**Searching crystals of space group Cm for one with the wanted lattice parameter c**

To find a crystal with a lattice parameter c of 5.43 Å (within 0.06 Å) among 9 crystals of space group Cm, I ran HSE06 calculations in the unnamed code, one candidate after another. The table below lists each candidate together with its mean atomic mass, known beforehand.

| candidate | mean atomic mass (u) |
|---|---|
| Li3AlGa2O6 | 23.60 |
| Si2GeSn3N8 | 42.64 |
| AlGaInSb3 | 96.13 |
| SiGe3C4 | 36.75 |
| Ga4SbAs3 | 78.18 |
| AlIn2AsP2 | 65.58 |
| GeSiC2 | 31.18 |
| SiGe2Sn3N8 | 45.82 |
| In6Sb3PN2 | 92.77 |

I chose candidates with one trend in mind: in earlier results for crystals of space group Cm, those with a higher mean atomic mass tend to have a larger lattice parameter c.

The first candidate was AlIn2AsP2, with a lattice parameter c of 5.82 Å. Too high, so I moved to a crystal with a lower mean atomic mass, namely Si2GeSn3N8 (42.64 u), which gave 5.97 Å. So Si2GeSn3N8 broke the rule of thumb by moving away from the target, and the mean atomic mass isn't all that matters. The search carries on from here. Since the result is above the target, I picked Li3AlGa2O6, whose mean atomic mass is lower, at 23.60 u. It came out at 5.46 Å. So this is the crystal in question, and the search ended after three runs.